Among 12 crystals of the WC type, which reaches a density of states near the Fermi level of 0.369 states/eV per atom to within 0.040 states/eV per atom? Calculations with Quantum ESPRESSO 7.5 at the WC level, one crystal at a time, decide it. From earlier calculations, the candidates have the following mean nearest-neighbour distances:

```
candidate,mean nearest-neighbour distance (Å)
MoC,2.185
PtMo,2.761
ZrHf,3.131
HfV,2.831
LuHf,3.196
WP,2.453
MgHf,3.011
MoN,2.171
WN,2.190
MoSb,2.717
MoP,2.447
NbN,2.221
```

Among crystals of the WC type, a larger mean nearest-neighbour distance has mostly gone with a higher density of states near the Fermi level in earlier results. The choice follows this. First up is PtMo: 0.756 states/eV per atom. Above the target, hence MoP next, whose mean nearest-neighbour distance of 2.447 Å is smaller. Result: 0.389 states/eV per atom. That is within tolerance. This crystal is the one looked for, and the search ends.